Target: an ionisation energy of 4.69 eV, within 0.02 eV, among 10 films with (110) faces that contain arsenic. Candidates are computed one by one using PBE in GPAW. Earlier calculations give the mean nearest-neighbour distance of each candidate:

```
candidate      crystal structure                     film  mean nearest-neighbour distance (Å)
BAs(110)             zinc blende                   15.3 Å                                2.063
ZnGeAs2(110)               I-42d                    6.1 Å                                2.441
LiMgAs(110)         half-Heusler                    4.4 Å                                2.598
InAs(110)            zinc blende                    8.8 Å                                2.654
Al3SbAs2(110)                  –  12 Å, Sb at the surface                                2.482
Li3As(110)                 Fm-3m                   10.8 Å                                2.571
AlAs(110)            zinc blende                   16.2 Å                                2.470
CdGeAs2(110)               I-42d                    8.6 Å                                2.495
GaAs(110)                      –   8 Å, As at the surface                                2.469
TlAs(110)            zinc blende                    9.0 Å                                2.719
```

Following earlier results for films with (110) faces that contain arsenic, in which a larger mean nearest-neighbour distance mostly came with a lower ionisation energy, the choice is made accordingly.

First up is AlAs(110): 5.32 eV.

Too high. Next is TlAs(110), with the larger mean nearest-neighbour distance of 2.719 Å, giving 4.68 eV.

The target, 4.69 eV, is met within tolerance, so the search ends with this crystal after two runs.